**The share of N replaced by C that gives ZrN (rock salt) a chosen density**

At what share of N replaced by C does the density of ZrN (rock salt) come to 7.22 g/cm³, within a tolerance of 0.03 g/cm³? Calculations with PBEsol in VASP 6.6.1 are used to find out. Calculations for this entry are available only at 0, 25, 50, 75 and 100 %.

Starting at 75 %, the calculation gives 6.88 g/cm³. The value lies below the target. With only one point it is unclear in which direction to move, so the next run is at 50 %. It gives 7.05 g/cm³. By a linear estimate from the last two runs, the target should lie near 25 %. Using the closest available setting, 25 %, gives 7.22 g/cm³. This result lies within the tolerance, and the search ends.

All runs from the steps above are collected in the table below, kept in the order in which they were done.

```json
[
  {"share replaced (%)": 75, "density (g/cm³)": 6.88},
  {"share replaced (%)": 50, "density (g/cm³)": 7.05},
  {"share replaced (%)": 25, "density (g/cm³)": 7.22}
]
```